The question is which of 10 crystals that contain bromine has a density within 0.1 g/cm³ of 2.6 g/cm³. r2SCAN calculations in VASP 6.6.1 are done for one candidate at a time. The table lists the mean atomic mass of the candidates, which is already available.

```
candidate	structure	mean atomic mass (u)
CsRbBr2	P-3m1	94.5
SnPbBr2F2	P4mm	87.3
Na3LiBr4	P-43m	49.4
Rb2TaBr6	Fm-3m	92.4
KPbBr3	Pnma	97.2
Mg4AsBr5	P-62m	57.2
CsGeIBr2	P4/mmm	98.4
KHfPBr2	P-6m2	81.7
Li6BrClO2	P4/mmm	18.9
Cs2Ag4BrCl5	Amm2	79.5
```

Among crystals that contain bromine, a higher mean atomic mass has mostly gone together with a higher density in earlier results, and the choice was made accordingly. The first candidate is KPbBr3, with a density of 4.8 g/cm³. The value is above the target, and Na3LiBr4, with a lower mean atomic mass of 49.4 u, is tried next. It gives 2.6 g/cm³. With this result the search is complete: this crystal is the one required.